### Finding the share of Ni replaced by Pt that gives NiCu (P4/mmm) a chosen lattice parameter c

We want to know at which share of Ni replaced by Pt the lattice parameter c of NiCu (P4/mmm) comes to 3.524 Å, allowing a deviation of 0.003 Å. Calculations with LDA in the unnamed plane-wave code give the answer. You may choose only among 0, 6.25, 12.5 and 25 %, since no other settings can be run.

The first run, at 0 %, gives 3.504 Å.

The first run was made at an extreme setting, and the result was below the target. This leaves settings on one side only. We therefore try 12.5 % next and obtain 3.541 Å.

From the last two runs, a linear estimate gives about 6.8 %. The run at 6.25 %, the nearest setting available, yields 3.524 Å.

This is within the tolerance. The search ends at 6.25 %, with a value of 3.524 Å.

For reference, the following table collects every run from this section in the order they were made.

```
share replaced (%)	c (Å)
0	3.504
12.5	3.541
6.25	3.524
```